## Screening crystals that contain silicon by minimum direct gap

The question is which of 13 crystals that contain silicon has a minimum direct gap of 2.0 eV, within 0.2 eV. The minimum direct gap is calculated with PBEsol in GPAW 26.7.0, one candidate at a time.

Earlier calculations give the volume per atom of each candidate, as listed in the table below.

| candidate | volume per atom (Å³) |
|---|---|
| Si2GeSnO8 (P2/m) | 9.31 |
| Zn2SiO4 (Pbam) | 9.16 |
| SiGe (Pmma) | 21.44 |
| LaScSi2O7 (C2) | 12.74 |
| WSiSn2O8 (R3m) | 26.57 |
| TiSiO4 (P2) | 15.75 |
| SiGeSn2O8 (P3) | 19.82 |
| Ba3Si6N4O9 (P3) | 14.11 |
| CuAgHgSiS4 (I-4) | 20.28 |
| Si5Ge (Imm2) | 20.55 |
| ZrPtSi (half-Heusler) | 18.62 |
| Si3Ge5SnPb (P1) | 24.31 |
| K2SiF6 (Fm-3m) | 14.57 |

For crystals that contain silicon, earlier calculations indicate that where the volume per atom is larger, the minimum direct gap is mostly smaller. This trend steers the search.

The crystal LaScSi2O7 comes first, and its minimum direct gap turns out to be 4.9 eV. The value is too high, which points to a larger volume per atom. The next choice, CuAgHgSiS4 at 20.28 Å³, yields 0.4 eV. By a linear estimate from the last two results, the target corresponds to a volume per atom near 17.60 Å³. The closest remaining candidate is ZrPtSi (18.62 Å³), which yields 1.8 eV. This result lies within the tolerance, and the crystal is the one sought.